## Tuning the change in volume per atom of NbSiC2 (P6_3mc) by pressure

The aim was to find the pressure at which the change in volume per atom of NbSiC2 (P6_3mc) came to -7.100 %, within 0.300 %. The runs used PBE in GPAW. Only a fixed set of settings was available for the simulations: 4, 8, 12 and 16 GPa.

The first run, at 4 GPa, gave -2.001 %. The first run had used the setting at one end of the range, and its value came out too high. That left only settings on one side, so the next run used 8 GPa, which gave -3.816 %. Fitting a straight line to the last two runs gave an estimate of about 15.2 GPa. The closest available setting was 16 GPa, and it yielded -7.019 %. This result fell within the tolerance, so no further runs were needed. In all, the search took three runs.